Selecting from crystals of space group R3m by mean nearest-neighbour distance

Among 10 crystals of space group R3m, which has a mean nearest-neighbour distance of 2.5510 Å, within 0.0300 Å? We calculate the mean nearest-neighbour distance for one candidate after another with CHGNet 0.3.0 in the chgnet package.

For all candidates, the mean atomic mass is available beforehand:

```
candidate    mean atomic mass (u)
MgCdTe2                        98
Si3Sn                          51
CoBiO3                         63
ZnAlGaO4                       32
HfVSiC                         67
Hg2TeSe                       152
ScBiO3                         60
CrAgSe2                        79
Ga2PN                          46
TiZnNi3SiO8                    32
```

Earlier results for crystals of space group R3m show that those with a higher mean atomic mass mostly have a larger mean nearest-neighbour distance. This guides the choice of the next candidate.

A first calculation, for Ga2PN, yields a mean nearest-neighbour distance of 2.1016 Å. The result falls short of the target. We therefore choose MgCdTe2, whose mean atomic mass is higher (98 u), and obtain 2.8236 Å. Linear estimate from the last two points: a mean atomic mass of about 78 u. The closest remaining candidate is CrAgSe2, at 79 u, which gives 2.5534 Å. The search therefore ends with this crystal.